## Finding a match for a specified formation energy among crystals that contain selenium

We searched among 11 crystals that contain selenium for one with a formation energy of -1.021 eV/atom, within 0.020 eV/atom, calculating the formation energy with r2SCAN+D3(BJ) in GPAW 26.7.0 for one candidate at a time. The table below gives the known mean atomic mass for every candidate.

<table>
<tr><th>candidate</th><th>structure</th><th>mean atomic mass (u)</th></tr>
<tr><td>Mo4Se7S</td><td>R3m</td><td>80.72</td></tr>
<tr><td>HgSnSe2</td><td>R3m</td><td>119.31</td></tr>
<tr><td>In2TeSe</td><td>P-3m1</td><td>109.05</td></tr>
<tr><td>NbWSe4</td><td>C2/m</td><td>98.77</td></tr>
<tr><td>WSnSe2S2</td><td>P3m1</td><td>87.44</td></tr>
<tr><td>Ga4In2Se3S3</td><td>Cm</td><td>70.14</td></tr>
<tr><td>Mo4SeS7</td><td>Cm</td><td>57.27</td></tr>
<tr><td>HfPt2TeSe3S2</td><td>Cm</td><td>110.81</td></tr>
<tr><td>Mo2TeSe3</td><td>P-3m1</td><td>92.74</td></tr>
<tr><td>MoSeS</td><td>P3m1</td><td>68.99</td></tr>
<tr><td>Sn4Se3S5</td><td>Pm</td><td>72.67</td></tr>
</table>

Earlier results for crystals that contain selenium link a higher mean atomic mass to a higher formation energy in most cases, and this tendency served as a guide in choosing among them. The initial calculation, for In2TeSe, gives -0.542 eV/atom. The value exceeds the target, and we therefore selected MoSeS, whose mean atomic mass of 68.99 u is lower. Its calculation gives -0.908 eV/atom. As the value lies above the target, the search continued with Mo4SeS7, which has a lower mean atomic mass of 57.27 u and gives -1.032 eV/atom. With agreement within the tolerance, this crystal is the one sought, found after three runs.